We seek, among 9 crystals that contain cobalt, one whose transverse speed of sound is 2.337 km/s within 0.070 km/s, calculating the transverse speed of sound of one candidate at a time with PBEsol in VASP.

For each candidate, the mean nearest-neighbour distance is already available from earlier calculations:

| candidate | structure | mean nearest-neighbour distance (Å) |
|---|---|---|
| Al2Co | Cmcm | 2.4754 |
| Al4Co3Os | Im-3m | 2.4942 |
| FeCoPt | Imm2 | 2.5514 |
| CoPt7 | Fm-3m | 2.7423 |
| CoAg | WC type | 2.6649 |
| Al4CoRu3 | Im-3m | 2.5511 |
| TiCo2Mo | Cmmm | 2.5742 |
| CoCu2Ag | P-6m2 | 2.5221 |
| CoAuSn4 | P4/mmm | 2.7190 |

In earlier results for crystals that contain cobalt, the transverse speed of sound is mostly lower where the mean nearest-neighbour distance is larger. This is used to select among the candidates.

First candidate: CoPt7, with a transverse speed of sound of 2.128 km/s.

Too low. Next candidate, smaller in mean nearest-neighbour distance: CoAuSn4 (2.7190 Å), with 1.637 km/s.

With CoAuSn4, the result moved away from the target. The rule of thumb fails here, so mean nearest-neighbour distance is not the only factor. The search continues. Since the last result is too low, the next candidate has a smaller mean nearest-neighbour distance: CoAg, at 2.6649 Å, giving 2.319 km/s.

The target is 2.337 km/s, and this crystal meets it. Total: three runs.